### Matching a required ionisation energy within films that contain aluminium

This section searches 8 films that contain aluminium for an ionisation energy of 5.637 eV, with a tolerance of 0.090 eV. Each candidate is calculated in turn with LDA using VASP. The geometries had been optimized with PBEsol prior to the calculations reported here.

For each candidate, the band gap is known from earlier calculations and is given below.

```
candidate          crystal structure                    film  band gap (eV)
LiAlO2(001)                 P4_12_12                   4.7 Å          3.488
AlIn2P3(100)                   I-4m2                   4.1 Å          1.688
NbAlO4(100)                     P2_1                  14.6 Å          2.460
AlGaO3(11-20)                    R-3                   9.8 Å          2.281
AlNO4(100)                      P2_1                   3.9 Å          5.039
AlGa2In2P5(11-20)                R3m                   7.9 Å          1.207
Al5InN6(010)                    C2/m                   8.9 Å          0.296
Al3GaIn2N6(10-10)                  –  9 Å, In at the surface          1.206
```

The choice of candidates is guided by earlier results for films that contain aluminium, in which a larger band gap mostly coincides with a higher ionisation energy.

The first candidate is NbAlO4(100), with an ionisation energy of 7.796 eV. To bring the value down, the next candidate is Al5InN6(010), with a smaller band gap of 0.296 eV. Its result is 4.716 eV. From a linear estimate, the target corresponds to a band gap of about 0.943 eV. The search continues with Al3GaIn2N6(10-10), whose band gap of 1.206 eV is nearest, and obtains 5.506 eV. The last two results, joined by a straight line, point to a band gap of about 1.357 eV. AlGa2In2P5(11-20), with 1.207 eV, is the closest remaining candidate and gives 5.559 eV. The crystal therefore meets the requirement, and no further candidate is examined.